## Locating the pressure at which Ba3Ti2PbO9 (Amm2) reaches a target density

Search over pressure for Ba3Ti2PbO9 (Amm2). Goal: density 6.933 g/cm³ ± 0.030 g/cm³. Each run uses PBE in VASP 6.6.1. Runs are available only at 0, 4, 8 and 16 GPa.

The first run, at 8 GPa, gives 7.118 g/cm³. Current result: too high. Because pressure raises the density, the search moves to 0 GPa. Result: 6.720 g/cm³. From a straight line through the two latest results, the target is expected near 4.3 GPa. At 4 GPa, the nearest setting available, the result is 6.949 g/cm³. The target was 6.933 g/cm³. This result is within tolerance, and the search stops here.